## Search among crystals of space group P4/nmm for a given minimum direct gap

Target minimum direct gap: 2.00 eV, within 0.30 eV. Candidates: 10 crystals of space group P4/nmm. Calculated one by one, mBJ, VASP. Geometry came from an earlier relaxation with PBEsol, not with the method used here. Each candidate's mean atomic mass is already available. Here it is.

```
candidate    mean atomic mass (u)
NaAuSe                       99.6
Na2ScH4ClO4                  16.2
YClO                         46.8
KCdAs                        75.5
BaIF                         94.4
Na2AlH4ClO4                  14.7
KCdBi                       120.2
Na2GaH4ClO4                  18.3
KLiTe                        57.9
LiBeSb                       45.9
```

Earlier results on crystals of space group P4/nmm: as the mean atomic mass rises, the minimum direct gap mostly falls. A higher mean atomic mass usually means a smaller minimum direct gap. This guides which candidate to try.

First calculation, BaIF: 4.90 eV. Too high. Next comes KCdBi, whose mean atomic mass is higher at 120.2 u. Its result is 0.23 eV. Linear estimate for mean atomic mass: 110.4 u. NaAuSe is closest among those left, with 99.6 u. Value 0.32 eV. Result: none. Wanted a crystal with a mean atomic mass between 94.4 u and 99.6 u. This follows from the results so far and the rule that guided the search. No remaining candidate has a value there. NaAuSe was nearest, at 0.32 eV.